The band gap of WMoSe2S2 (P-6m2) is to be brought to 0.91 eV, within 0.03 eV, by choosing the biaxial strain in the (0001) plane. Calculations use r2SCAN+rVV10 in VASP. Only the settings -3, -1.5, 0 and +1.5 % are available for calculation.

A first calculation at 0 % gives 0.61 eV.

The value lies too low. To find which way to go, the next run is at −1.5 %, and it gives 0.89 eV. This is within the tolerance. The search is complete.